Searching crystals of two elements for a given density

The task is to find, among 13 crystals of two elements, one whose density is 12.88 g/cm³ within 0.30 g/cm³. The density comes from PBEsol calculations in VASP 6.6.1, run for one candidate at a time.

For each candidate the mean atomic mass is already available, as listed here.

\begin{tabular}{lrr}
\hline
candidate & structure & mean atomic mass (u) \\
\hline
Zr3Cd & Cu3Au type & 97 \\
AlCu & rock salt & 45 \\
InSe & Cm & 97 \\
Cu2O3 & P4/mmm & 35 \\
RuB2 & Pmmn & 41 \\
PdGe3 & Cu3Au type & 81 \\
MgW & Cmmm & 104 \\
LiF & zinc blende & 13 \\
WS & CsCl type & 108 \\
Al2Ru & P-1 & 52 \\
Pd3Bi & Fm-3m & 132 \\
PtS2 & P-3m1 & 86 \\
ScRu3 & I4/mmm & 87 \\
\hline
\end{tabular}

In earlier results for crystals of two elements, the mean atomic mass and the density mostly rise together. A higher mean atomic mass therefore points to a higher density, and that guides the choice.

For Al2Ru, the first candidate, the result is 6.26 g/cm³. The last result lies below the target. Going to a higher mean atomic mass, the choice is Pd3Bi with 132 u, giving 12.98 g/cm³. That matches the target within the tolerance, so the search stops with this crystal.